Target: mean nearest-neighbour distance of GaInAsP (P3m1) equal to 2.5037 Å, tolerance 0.0008 Å. Variable: biaxial strain in the (0001) plane. Method: GFN1-xTB. Program: tblite 0.8.0. Runs are available only at the following settings: 0, +1, +2 and +3 %.

Run 1, at 0 %: 2.4878 Å.

As stretching a crystal usually moves its atoms apart, a value that is too low indicates on which side to continue. The next run uses +1 % and yields 2.4937 Å.

A straight line through the two most recent results crosses the target at approximately +2.7 %. Calculated at +3 %: 2.5037 Å.

The search is terminated: the tolerance is satisfied after three runs.

Runs, in chronological order:

| strain (%) | mean nearest-neighbour distance (Å) |
|---|---|
| 0 | 2.4878 |
| 1 | 2.4937 |
| 3 | 2.5037 |